The aim is to identify, from 10 crystals that contain cerium, a crystal whose maximum atomic spin moment equals 0.79 μB with a tolerance of 0.01 μB. Candidates are calculated one after another with PBE in GPAW. The geometries used here were obtained from earlier relaxations with PBEsol.

The density of states near the Fermi level of each candidate, known from earlier calculations, is listed below.

```
candidate	DOS within 0.2 eV of the Fermi level (states/eV per atom)
CeAlSi (I4_1md)	2.03
CeIn3Cd2Rh (P-4m2)	1.26
Ce2AsO2 (I4/mmm)	1.84
CeGa2Ni2 (I4/mmm)	1.61
CeLuMgGe2 (Cmmm)	1.33
Ce2SbO2 (I4/mmm)	1.98
CeMg2 (cubic Laves)	2.99
CeIn3Hg2Rh (P-4m2)	1.22
CeNiAs (P6_3/mmc)	1.88
CeAlSn (I4_1md)	2.56
```

For crystals that contain cerium, earlier data suggest that the maximum atomic spin moment is mostly larger where the density of states near the Fermi level is higher, which is used to direct the search.

We begin with CeGa2Ni2, for which the maximum atomic spin moment is 0.33 μB. Since the result lies below the target, the next candidate should have a higher density of states near the Fermi level. The choice is CeMg2 (2.99 states/eV per atom), giving 0.79 μB. The result agrees with 0.79 μB within the tolerance, so this crystal is the one sought.